# Identifying a crystal with a specified density of states near the Fermi level among crystals of space group Pmma that contain molybdenum

Calculations with PBEsol in VASP were used to find which of 8 crystals of space group Pmma that contain molybdenum has a density of states near the Fermi level of 0.719 states/eV per atom, within 0.020 states/eV per atom. We calculated one candidate at a time. The volume per atom of each candidate is known from earlier calculations and is listed below.

<table>
<tr><th>candidate</th><th>volume per atom (Å³)</th></tr>
<tr><td>AlMoN2</td><td>9.323</td></tr>
<tr><td>VMoN2</td><td>9.143</td></tr>
<tr><td>CoMo</td><td>12.469</td></tr>
<tr><td>NbMoN2</td><td>10.187</td></tr>
<tr><td>PtMo</td><td>14.875</td></tr>
<tr><td>AgMo</td><td>15.792</td></tr>
<tr><td>IrMo</td><td>14.538</td></tr>
<tr><td>WMo3</td><td>15.453</td></tr>
</table>

Among crystals of space group Pmma that contain molybdenum, a larger volume per atom mostly goes with a higher density of states near the Fermi level, according to earlier results. We use this to guide the search.

1. We started with IrMo, which gave 0.669 states/eV per atom.
2. Since the value was below the target, we chose a crystal with a larger volume per atom. The choice was PtMo, at 14.875 Å³, which gave 0.717 states/eV per atom.

It is therefore the crystal that was looked for. The search required two runs.